Control of the volume per atom of Cs3Cu8Se6 (C2/m) by biaxial strain in the (001) plane

The question was at which biaxial strain in the (001) plane the volume per atom of Cs3Cu8Se6 (C2/m) comes to 22.73 Å³, within 0.02 Å³. We answered it with PET-OMat-S calculations in UPET. The accessible settings are restricted to -0.5, 0, +0.5 and +1 %.

A first calculation at 0 % yielded 22.88 Å³. So far the result is too high. It is known that stretching a crystal usually gives it more volume. The search therefore moves to −0.5 %. There the value is 22.72 Å³. This meets the tolerance. In total, the search required two runs.